At what strain along [010] under uniaxial stress does the density of WMoSe3S (Pm) come to 7.60 g/cm³? A result within 0.01 g/cm³ is accepted, and each run is made with r2SCAN+D3(BJ) in VASP 6.6.1. Calculations can be carried out at the following settings only: -1.6, -0.8, 0, +0.8 and +1.6 %.

A first run is made at -1.6 %, and a value of 7.72 g/cm³ is obtained.

It is known that stretching a crystal usually lowers its density. With the current value too high, the setting is therefore moved to -0.8 %, and 7.68 g/cm³ is obtained.

Drawing a straight line through the two most recent results places the target at about +0.80 %. The calculation is carried out at +0.8 %, the setting closest to this, giving 7.60 g/cm³.

The required value, 7.60 g/cm³, is reproduced within the tolerance, and the search is concluded.